## Finding the pressure that gives AlIn2Te2S2 (P3m1) a chosen density

For AlIn2Te2S2 (P3m1), the density is to reach 5.26 g/cm³, within 0.02 g/cm³. The pressure needed for this is found with PBE+D3(BJ) calculations in CP2K. Values can be obtained at 0, 1.5, 3 and 4.5 GPa, but not in between.

The first run, at 1.5 GPa, gives 5.12 g/cm³.
So far the value is too low. It is known that pressure raises the density. The search therefore moves to 3 GPa, which gives 5.25 g/cm³.
This meets the target of 5.26 g/cm³ within the tolerance. The search is complete.